# Searching crystals that contain iron for a given Debye temperature

The aim is to find, among 13 crystals that contain iron, a crystal whose Debye temperature is 447.0 K to within 7.0 K. Candidates were calculated one after another using PET-OMat-S in UPET.

The volume per atom of each candidate is known from earlier calculations and is listed in the table below.

```json
[
  {"candidate": "FeMoSn (P6_3/mmc)", "volume per atom (Å³)": 15.769},
  {"candidate": "CrFePt2 (P4/mmm)", "volume per atom (Å³)": 13.319},
  {"candidate": "MnFeNi5Pd (P4/mmm)", "volume per atom (Å³)": 11.822},
  {"candidate": "MnFeCoNi9 (Amm2)", "volume per atom (Å³)": 11.048},
  {"candidate": "FeSeS (P2/m)", "volume per atom (Å³)": 15.203},
  {"candidate": "Zr2FeRuSe2 (R3m)", "volume per atom (Å³)": 17.822},
  {"candidate": "Mn3Fe3Ge2 (Pmmm)", "volume per atom (Å³)": 11.570},
  {"candidate": "FeCo3B4 (Pm)", "volume per atom (Å³)": 7.835},
  {"candidate": "MnFeNi9Pt (Amm2)", "volume per atom (Å³)": 11.487},
  {"candidate": "MnFeCo (Cmme)", "volume per atom (Å³)": 11.407},
  {"candidate": "Fe7Ni2W (Amm2)", "volume per atom (Å³)": 11.816},
  {"candidate": "FeCoNiPd (Pmmm)", "volume per atom (Å³)": 12.300},
  {"candidate": "Fe2WMoO8 (P2)", "volume per atom (Å³)": 11.700}
]
```

In earlier results for crystals that contain iron, crystals with a larger volume per atom have mostly shown a lower Debye temperature. This observation is used to choose among the candidates. The value obtained for Fe2WMoO8, the starting candidate, is 403.1 K. To raise the result, a candidate with a smaller volume per atom is needed. MnFeCoNi9, at 11.048 Å³, gives 482.7 K. Linear estimate from the last two results: a volume per atom of about 11.340 Å³. The closest remaining candidate is MnFeCo, at 11.407 Å³. It gives 453.0 K. The result falls within the tolerance, so this crystal is the one that was looked for, and the search ends after three runs.